Adjustment of biaxial strain in its plane to reach a prescribed minimum direct gap for ZnCl2 (single layer)

For ZnCl2 (single layer), the biaxial strain in its plane giving a minimum direct gap of 4.46 eV within 0.01 eV is located with LDA calculations in FLEUR MaX-R8.1. All structures had been relaxed with PBEsol before the values were calculated. Results can be obtained at -0.75, 0, +0.75 and +1.5 % and at no intermediate or additional settings.

The first run, at 0 %, gives 4.49 eV. Since the result is too high and one run does not show the direction, -0.75 % is tried next. The result is 4.52 eV. A linear estimate from the last two runs puts the target near +0.75 %. At +0.75 %, the closest setting available, 4.46 eV is obtained. Since the target is reached within the tolerance, the search is complete.